Which pressure gives Ba3Ti2PbO9 (Amm2) the mean nearest-neighbour distance we want?

Using CHGNet 0.3.0 in the chgnet package, I look for the pressure at which the mean nearest-neighbour distance of Ba3Ti2PbO9 (Amm2) equals 2.1310 Å, within 0.0010 Å. I can only run the calculations at 0, 4, 8 and 16 GPa, so the answer must be picked from these settings.

The first calculation is at 0 GPa. It gives 2.1432 Å.
With the value too high, I look at what we know: pressure usually brings the atoms closer together. This points me to 8 GPa, and that run gives 2.1312 Å.
The result lies within the tolerance, so I am done after two runs.